This record covers a search among 9 films that contain magnesium for an ionisation energy of 4.719 eV within 0.040 eV. The ionisation energy of each candidate was calculated individually, using PBEsol in VASP 6.6.1. From earlier calculations, the mean nearest-neighbour distance was available for every candidate:

| candidate | crystal structure | film | mean nearest-neighbour distance (Å) |
|---|---|---|---|
| KMgAs(11-20) | P6_3mc | 8.9 Å | 2.80 |
| Mg2BeSi3N6(110) | – | 10 Å, Be at the surface | 1.76 |
| MgO(10-10) | wurtzite | 11.4 Å | 1.93 |
| MgCd3O4(010) | Amm2 | 8.6 Å | 2.03 |
| MgTe(110) | rock salt | 16.7 Å | 2.85 |
| MgPbO2(100) | P4/nmm | 8.0 Å | 2.11 |
| MgHgTe2(11-20) | R3m | 6.9 Å | 2.76 |
| Mg2ZnO3(001) | I4/mmm | 19.0 Å | 2.10 |
| MgSiN2(11-20) | R3m | 4.6 Å | 1.76 |

Earlier results for films that contain magnesium showed that those with a larger mean nearest-neighbour distance mostly had a lower ionisation energy. This trend was used to choose the next candidate. A first calculation for Mg2BeSi3N6(110) returned 6.319 eV. Since the value exceeded the target, MgHgTe2(11-20) was chosen for its larger mean nearest-neighbour distance of 2.76 Å. The result was 5.262 eV. The value was above the target. MgTe(110) followed, with a larger mean nearest-neighbour distance of 2.85 Å, and yielded 4.723 eV. The result met the target of 4.719 eV within the tolerance, so this was the crystal being sought.